We want the biaxial strain in the (001) plane at which TaNbO5 (P2/m) has a minimum direct gap of 2.423 eV, within 0.007 eV. To find it, runs are made with PBEsol in GPAW. Runs are possible at -1.5, -0.75, 0, +0.75 and +1.5 % and at no other settings.

At 0 %, the starting point, the result is 2.469 eV. Too high, then. Since one run alone does not indicate the direction, we make a second at -0.75 % and obtain 2.563 eV. The direction was wrong, so we try +0.75 %, on the opposite side. The result is 2.440 eV. The direction was right, but the step fell short, so we continue to +1.5 %. The result is 2.404 eV. The search ends without a setting that fits. Between +0.75 % and +1.5 %, which sit next to each other among the available settings, the results bracket 2.423 eV but both miss the tolerance. The nearer one is +0.75 %, giving 2.440 eV, and a straight-line estimate places the target at about +1.10 %.